Here the share of S replaced by Se is varied until the calculated volume per atom of PtSn3S8 (R-3m) lies within 0.2 Å³ of 22.6 Å³. All runs use PBEsol in VASP. Calculations are limited to a fixed set of settings, namely 0, 25, 50, 87.5 and 100 %.

At 50 %, the starting point, the result is 24.2 Å³. Because the result is too high and one run cannot tell which way to go, 25 % is tried as a second setting, giving 23.4 Å³. A straight line through the last two runs reaches the target at about 0 %. The nearest available setting is 0 %, which gives 22.5 Å³. The value is close enough to the target, and the workflow ends the search at this point.